Goal: find the biaxial strain in the (010) plane at which the mean nearest-neighbour distance of PdPt3Si4 (Pm) reaches 2.462 Å, within 0.001 Å. Calculated with PBE in SIESTA. Settings are limited to 0, +0.75, +1.5 and +2.25 %. Other values cannot be run.

Run 1, at 0 %, gives 2.456 Å. So far the value is too low. We know that stretching a crystal usually moves its atoms apart. That points to +1.5 %, which gives 2.467 Å. By a straight line through the last two points, the target lies at about +0.82 %. The run at +0.75 %, the closest setting available, gives 2.462 Å. This is within the tolerance of the target. The search ends.